Among 11 crystals that contain copper, one with a maximum zone-centre phonon frequency without LO shift of 1299.13 cm⁻¹ is sought, within 9.00 cm⁻¹. The candidates are calculated one by one with MACE-MPA-0 in MACE 0.3.16. Earlier calculations give the mean nearest-neighbour distance for every candidate. They are listed here.

| candidate | structure | mean nearest-neighbour distance (Å) |
|---|---|---|
| LiCuSi2 | Cmcm | 2.462 |
| GaCu3 | Cu3Au type | 2.617 |
| CuHgC2O6 | R-3 | 1.492 |
| AlCu2Ru | Heusler | 2.566 |
| Al4CuRu | P4/mmm | 2.525 |
| Al8CuPtIr2 | C222 | 2.579 |
| Cu5Pt | C2/m | 2.604 |
| Al3Cu4AgPt2 | Cm | 2.509 |
| Ni3Cu3Sn2 | Pmm2 | 2.598 |
| Co3Ni3Cu2 | P4mm | 2.494 |
| NiCu2Pt | Pmm2 | 2.553 |

Earlier results for crystals that contain copper show a trend. Those with a larger mean nearest-neighbour distance mostly have a lower maximum zone-centre phonon frequency without LO shift. This trend guides the choice of candidates. For Al8CuPtIr2, the first candidate, the maximum zone-centre phonon frequency without LO shift is 326.48 cm⁻¹. The value falls short of the target. The search moves to a smaller mean nearest-neighbour distance. LiCuSi2 has 2.462 Å and gives 446.09 cm⁻¹. The result is below the target. The next candidate should have a smaller mean nearest-neighbour distance. That is CuHgC2O6, at 1.492 Å, which gives 1305.29 cm⁻¹. This crystal meets the target. No further candidates were checked.